At which biaxial strain in the (0001) plane does CaPb2I6 (P3m1) have a minimum direct gap of 2.312 eV, within 0.004 eV? The calculations below, done with PBE+D3(BJ) in Quantum ESPRESSO 7.5, answer this. Runs are possible only at -0.75, 0, +0.75 and +1.5 %.

Run one, at 0 %: 2.340 eV. Too high. One point does not tell which way to move, so the next run is at -0.75 % and gives 2.368 eV.

A linear estimate through the last two runs gives about +0.75 %. +0.75 % is the nearest setting there, with 2.314 eV. That is within the tolerance of the target, so the search ends here.